Selecting films with (010) faces by their electron affinity: a worked example

This search goes through 11 films with (010) faces to find one with an electron affinity of 4.06 eV, within 0.03 eV. Candidates are calculated one by one with r2SCAN, using the unnamed plane-wave code. The crystal structures were relaxed beforehand with a different method, PBE. Each candidate's band gap is known from earlier calculations. The values are:

| candidate | crystal structure | film | band gap (eV) |
|---|---|---|---|
| Si3Ge3Sn2C2(010) | Cm | 3.8 Å | 1.0 |
| YTaPb2O6(010) | Amm2 | 6.2 Å | 3.8 |
| ZnCd3Se2S2(010) | Cm | 10.4 Å | 1.9 |
| In5As2P3(010) | Cm | 8.6 Å | 1.3 |
| AlGaIn3As3N2(010) | Cm | 7.8 Å | 1.0 |
| AlGaIn3Sb3N2(010) | Cm | 8.0 Å | 0.6 |
| Al3InSb2P2(010) | Cm | 6.3 Å | 0.6 |
| K2Au2GeSe4(010) | – | 10 Å, Se at the surface | 1.7 |
| GaIn3N4(010) | Cm | 3.5 Å | 1.4 |
| Ga3InN4(010) | Cm | 6.6 Å | 1.5 |
| ScAlIn2N4(010) | Cm | 6.9 Å | 1.6 |

Earlier results for films with (010) faces show that those with a larger band gap mostly have a smaller electron affinity. This rule guides the choice of the next candidate.

Candidate 1 is Ga3InN4(010), with a calculated electron affinity of 4.36 eV. Too high. Following the rule of thumb, we pick ZnCd3Se2S2(010), with a larger band gap of 1.9 eV. The result is 4.19 eV. The value exceeds the target, so a crystal with a larger band gap comes next. For YTaPb2O6(010), with 3.8 eV, the result is 2.02 eV. The search ends here without a match. From the results so far and the rule that guided the search, the wanted crystal should have a band gap between 1.9 eV and 3.8 eV. None of the untried candidates falls in that range. The closest result was that of ZnCd3Se2S2(010), at 4.19 eV.